Which biaxial strain in the (001) plane brings the strain normal to the plane of Fe2Ni3Pt3 (P4mm) to -1.4 %, give or take 0.3 %? The calculations below, done with PBEsol in VASP 6.6.1, settle it. The available runs are at -2, -1, +1 and +2 %, and computing at any other setting was not possible.

The first run, at -1 %, gives 1.3 %. Here the physics helps: a crystal that is stretched in a plane usually gets thinner across it. With the current value too high, the search moves to +1 %, giving -1.3 %. With that, the target is met within tolerance and no further runs are needed.